Among 11 crystals that contain calcium, one is sought whose formation energy lies within 0.080 eV/atom of -1.238 eV/atom. Each candidate is calculated in turn with PBE in the unnamed plane-wave code.

Values of volume per atom from earlier calculations are given for all candidates in the table below.

```
candidate     structure  volume per atom (Å³)
BaCaNb2O6        P4/mmm                13.490
RbCa2Nb3O10      P4/mmm                14.757
Ca4Mn2In2O11     P4/mmm                12.628
Sr3CaHg2Sn2       P-4m2                32.038
CaMg2HgS4           R3m                20.240
Ca2Be4AsP3           Cm                16.449
Ca4TaPS8           C2/m                22.910
NaCa2Ta3O10      P4/mmm                14.495
CaAl2Ga2O7          P-1                13.388
Ca3BAsO3       P6_3/mmc                17.241
CaTiN2            P-6m2                13.865
```

Within crystals that contain calcium, the volume per atom and the formation energy have so far tended to rise together, those with a larger volume per atom mostly having a higher formation energy. This informs the selection.

The search starts with NaCa2Ta3O10, which gives -2.818 eV/atom.

Below target. Next: Ca4TaPS8, larger volume per atom (22.910 Å³). Result: -1.283 eV/atom.

That identifies the crystal in question, and the search stops here.